Which of 9 crystals that contain selenium has a density of 4.77 g/cm³, within 0.20 g/cm³? Candidates are calculated one at a time, using rVV10 in the unnamed plane-wave code.

Each candidate's mean atomic mass is listed below. No calculation is needed for it.

| candidate | mean atomic mass (u) |
|---|---|
| PtSnSe2S2 (P3m1) | 89.31 |
| PH2SeC8F3 (P-1) | 17.67 |
| GaSe (R3m) | 74.35 |
| Pb2SeS (Amm2) | 131.36 |
| Bi2Se2S (R-3m) | 121.59 |
| AlInTe2Se (R3m) | 95.19 |
| NbFeTe2Se2 (P-6m2) | 93.65 |
| H3SeC4 (P2_1/c) | 16.25 |
| TaWTeSe3 (P3m1) | 121.55 |

The choice is guided by earlier results for crystals that contain selenium. There, a higher mean atomic mass usually means a higher density.

1. The first candidate is PtSnSe2S2. Its density comes out at 6.52 g/cm³.
2. That is too high. The next candidate has a lower mean atomic mass: GaSe, at 74.35 u. It gives 4.82 g/cm³.

The result matches 4.77 g/cm³. This crystal is the answer.